Using MACE 0.3.16 at the MACE-MPA-0 level, I search for the biaxial strain in the (110) plane that brings the mean nearest-neighbour distance of ZnIn4CdO8 (F-43m) to 2.162 Å, with a tolerance of 0.001 Å. Only the settings -1, 0, +1 and +2 % could be computed, so the answer has to be chosen from among them.

I begin at 0 %, where I find 2.155 Å. At this point my result was too low. It is known that stretching a crystal usually moves its atoms apart, so the next setting I chose was +2 %, and it yielded 2.168 Å. From a linear estimate based on the last two runs, I expect the target near +1.1 %. I run the closest available setting, +1 %, and obtain 2.161 Å. This is close enough to 2.162 Å to meet the tolerance, and I stopped there.